The search covers 9 films with (001) faces. The target is a work function of 4.623 eV with a tolerance of 0.040 eV, and each candidate is calculated singly with PBEsol in GPAW 26.7.0.

The starting point is the mean nearest-neighbour distance of each candidate, taken from earlier calculations. The table lists them.

| candidate | crystal structure | film | mean nearest-neighbour distance (Å) |
|---|---|---|---|
| RuO2(001) | Pa-3 | 4.8 Å | 1.87 |
| Co(001) | fcc | 19.0 Å | 2.44 |
| Ta(001) | bcc | 16.4 Å | 2.80 |
| GeC(001) | rock salt | 19.5 Å | 2.14 |
| ScPb2Se3(001) | – | 8 Å, Pb at the surface | 2.78 |
| Ti2WSi6(001) | C222 | 19.4 Å | 2.54 |
| CoPdGe2(001) | P2_1 | 4.9 Å | 2.39 |
| WC(001) | Cmcm | 7.4 Å | 2.04 |
| WGe2(001) | I4/mmm | 8.2 Å | 2.67 |

Earlier results for films with (001) faces show that the mean nearest-neighbour distance and the work function mostly move in opposite directions. This trend guides the choice of candidates.

The search starts with RuO2(001), which gives 5.181 eV. Too high a value calls for a larger mean nearest-neighbour distance. The candidate GeC(001), with 2.14 Å, is calculated next and gives 4.603 eV. This crystal is therefore the one sought, and the search ends.